Using VASP with HSEsol, the search determines the pressure at which the minimum direct gap of BaO (rock salt) equals 2.87 eV, within a tolerance of 0.02 eV. A prior relaxation with r2SCAN provided the crystal structures on which these calculations are based. The available settings are 0, 2, 4 and 8 GPa, and runs at any other setting are not possible.

The first run, at 0 GPa, gives 3.23 eV.

With the starting setting at the edge of what is available and its result above the target, the search can only proceed in one direction. It moves to 2 GPa, where the calculation returns 3.14 eV.

Drawing a straight line through the two most recent results puts the target near 8.0 GPa, so the next run uses the closest available setting, 8 GPa, and obtains 2.88 eV.

This result lies within the tolerance around the target of 2.87 eV, so the search stops here after three runs.

All of these runs are collected in the following table, in the sequence in which they were carried out.

| pressure (GPa) | minimum direct gap (eV) |
|---|---|
| 0 | 3.23 |
| 2 | 3.14 |
| 8 | 2.88 |